Which of 11 crystals of space group P4/mmm has a basal-plane phonon-limited resistivity at 300 K of 14.19 μΩ cm, within 0.50 μΩ cm? We calculate the basal-plane phonon-limited resistivity at 300 K with PBEsol in the unnamed code, one candidate at a time.

Each candidate's Drude plasma energy has been calculated before. The values are listed below.

| candidate | Drude plasma energy (eV) |
|---|---|
| NbW | 7.1 |
| Al2NiPt | 7.0 |
| ZrHfN2 | 9.1 |
| InCuAu2 | 8.4 |
| TaWSi2Ge2 | 3.9 |
| AlCu2Mo3 | 5.1 |
| Cu5Ag | 8.5 |
| Y3Zn2Au | 3.4 |
| PtWMo2 | 7.7 |
| Pt3Ru | 7.1 |
| Al2Mo | 3.9 |

Earlier results for crystals of space group P4/mmm show that a higher Drude plasma energy mostly goes with a lower basal-plane phonon-limited resistivity at 300 K. This guides the choice. First candidate: InCuAu2. Result: 10.51 μΩ cm. Since the result is too low, we choose a crystal with a lower Drude plasma energy. This is PtWMo2, at 7.7 eV. Its result is 13.22 μΩ cm. The result is below the target. Next: a crystal with a lower Drude plasma energy, namely NbW (7.1 eV). Result: 5.72 μΩ cm. NbW breaks the rule of thumb. Its result moved away from the target. Clearly Drude plasma energy is not the only factor. We go on. Since the result is too low, we choose a crystal with a lower Drude plasma energy. This is AlCu2Mo3, at 5.1 eV. Its result is 14.16 μΩ cm. This is the crystal we wanted. It took four runs.